# A wanted maximum zone-centre phonon frequency without LO shift sought among crystals of three elements

The search concerns 10 crystals of three elements, of which one with a maximum zone-centre phonon frequency without LO shift of 333 cm⁻¹ (within 20 cm⁻¹) is wanted. Each maximum zone-centre phonon frequency without LO shift is calculated separately with LDA in CP2K.

Values of the mean atomic mass are known for all candidates and are summarised below.

| candidate | structure | mean atomic mass (u) |
|---|---|---|
| AlGa7Sb8 | Pmm2 | 93.1 |
| Al2SbP | P-4m2 | 51.7 |
| B2TeC | P3m1 | 40.3 |
| HgCdSe2 | P3m1 | 117.7 |
| Ni3Sn2Bi2 | Cm | 118.8 |
| Al4Sb3As | P3m1 | 68.5 |
| Zn2PH | P-6m2 | 40.7 |
| CaIn2O4 | spinel | 47.7 |
| AlInS3 | P6_3/mmc | 47.6 |
| AlTlCu | Fmmm | 98.3 |

For crystals of three elements, a higher mean atomic mass has mostly been found together with a lower maximum zone-centre phonon frequency without LO shift. The next candidate is chosen on this basis. The first candidate is Al4Sb3As, for which a maximum zone-centre phonon frequency without LO shift of 360 cm⁻¹ is obtained. Too high a value is obtained, so the search moves to a higher mean atomic mass. For AlGa7Sb8, with 93.1 u, the result is 330 cm⁻¹. The target is met by this crystal, so no further candidates are examined.